This search looks for the biaxial strain in its plane at which the maximum zone-centre phonon frequency without LO shift of Sn2SeS3 (single layer) comes to 318.2 cm⁻¹, to within 1.0 cm⁻¹. PBE calculations, run in the unnamed plane-wave code. Runs are possible only at 0, +0.75, +1.5 and +3 %.

The starting run, at 0 %, yields 327.7 cm⁻¹. Run one sat at the edge of the available settings and came out too high. With one side left to search, +1.5 % is next. Result: 317.7 cm⁻¹. This result is close enough to 318.2 cm⁻¹, and the search ends.